Runs with HSE06 in the unnamed plane-wave code are used to find a crystal with a Fermi velocity of 4.56 ×10⁵ m/s, within 0.10 ×10⁵ m/s. There are 12 crystals that contain vanadium to choose from, and they are calculated one at a time. The table shows the mean nearest-neighbour distance for each candidate. These values were obtained in earlier calculations.

| candidate | structure | mean nearest-neighbour distance (Å) |
|---|---|---|
| VMo3 | Immm | 2.67 |
| V2AlC | R-3m | 2.18 |
| VPt2 | Immm | 2.68 |
| NbVN2 | P3m1 | 1.88 |
| NbVMo2 | F-43m | 2.71 |
| V2In | I4/mmm | 2.61 |
| V3Mo | P4/mmm | 2.60 |
| VRu3 | Cu3Au type | 2.65 |
| VRe | CsCl type | 2.61 |
| V3W | P4/mmm | 2.61 |
| VW | CsCl type | 2.65 |
| VAlNi2 | Heusler | 2.49 |

The choice of candidates is guided by earlier results. For crystals that contain vanadium, those with a larger mean nearest-neighbour distance mostly have a higher Fermi velocity.

A first calculation for V3W yields a Fermi velocity of 5.14 ×10⁵ m/s.

This result is too high. A crystal with a smaller mean nearest-neighbour distance is therefore next. This is VAlNi2, with a mean nearest-neighbour distance of 2.49 Å. It gives 4.13 ×10⁵ m/s.

A linear estimate gives about 2.54 Å for the mean nearest-neighbour distance. Among the remaining crystals, V3Mo at 2.60 Å is nearest. It gives 4.82 ×10⁵ m/s.

The mean nearest-neighbour distance of the wanted crystal is expected between 2.49 Å and 2.60 Å. This follows from the results so far and the rule used in the search. No untried candidate falls between these values. The search closes after three runs. The nearest result is that of V3Mo, at 4.82 ×10⁵ m/s.